# Tuning of YSc4N5 (C2/m) toward a target mean nearest-neighbour distance by means of the thickness of a film with (100) faces

The aim is to identify the thickness of a film with (100) faces for which the mean nearest-neighbour distance of YSc4N5 (C2/m) equals 2.032 Å to within 0.007 Å. This is addressed by calculations with the unnamed plane-wave code at the PBE level. The set of settings for which runs are possible is limited to 4.7, 9.4, 14.1 and 18.8 Å.

Starting at 18.8 Å, the calculation yields 2.174 Å. With the first run placed at the extreme setting and its value too high, all remaining candidates lay on one side. Of these, 9.4 Å was calculated next and yielded 2.103 Å. The target has not yet been reached in the direction taken, and the search is continued at 4.7 Å, where 2.031 Å is obtained. The target value, 2.032 Å, is thus reached within the tolerance, and the search was stopped.